Problem: at which biaxial strain in the (001) plane does the volume per atom of AlIr (CsCl type) reach 13.597 Å³, to within 0.007 Å³? This is answered by calculations with PET-OMat-S in UPET 0.3.1. The runs are restricted to -1.5, -1, -0.5 and 0 %, and no other settings are available.

Run 1 at 0 %: 13.694 Å³.

The value so far is too high. Since stretching a crystal usually gives it more volume, the next setting to try is −0.5 %, which gives 13.640 Å³.

A straight line through the last two runs reaches the target at about −0.90 %. The nearest available setting is −1 %, which gives 13.597 Å³.

The result agrees with the target of 13.597 Å³ within the tolerance, so no further runs are needed.

The table below lists every run described above, in the order in which it was carried out.

| strain (%) | volume per atom (Å³) |
|---|---|
| 0 | 13.694 |
| −0.5 | 13.640 |
| −1 | 13.597 |